Here it is shown how one of 12 crystals that contain nickel can be found with a Debye temperature within 10.0 K of 285.0 K. Each calculation is made with MACE-MPA-0 in MACE and covers a single candidate. Earlier calculations have provided the mean nearest-neighbour distance of all candidates. They are collected in the following table.

```
candidate,structure,mean nearest-neighbour distance (Å)
NiPt3,Cu3Au type,2.74
TiAlNi4,F-43m,2.49
TaCo8NiMo2,Pmm2,2.53
Fe3Ni4Ir2,Fmm2,2.54
Ti2AlNiCu12,Fmm2,2.55
ZrTiNi4Si4,Cmmm,2.38
MnFe2Co2Ni7,P-4m2,2.49
SrVNiAs2,I-4m2,2.61
Ni2SiGe,P2_1/m,2.31
Ni3Pd,Cmmm,2.58
Ni4Pt4Si5Ge3,Pm,2.37
BeNi,CsCl type,2.27
```

From earlier results it is known that, for crystals that contain nickel, the Debye temperature is mostly lower when the mean nearest-neighbour distance is larger. This rule, which is limited to crystals that contain nickel, is followed here.

The search is started with Ni3Pd. Its Debye temperature comes out as 435.5 K. This result is too high, so a crystal with a larger mean nearest-neighbour distance is chosen next: NiPt3, whose mean nearest-neighbour distance is 2.74 Å. It gives 278.5 K. This result lies within the tolerance, and the search among the crystals is stopped here after two runs.